The task is to find the share of S replaced by Se at which Sb2S3 (single layer) has a film height of 4.990 Å, to within 0.040 Å. The calculations use PBE in VASP 6.6.1. We can only run the calculation at the following settings: 0, 33.3, 50, 83.3 and 100 %.

We begin with 100 %, which gives 5.824 Å. The first run used a setting at one end of the range, and its value came out too high. That leaves only settings on one side, so the next run uses 50 %, which gives 5.545 Å.

That step helped but did not reach the target, so we continue to 0 % and get 4.985 Å. This matches the target of 4.990 Å within the tolerance, so the search stops after three runs. An interpolation between the runs puts exactly 4.990 Å at roughly 0.4 %.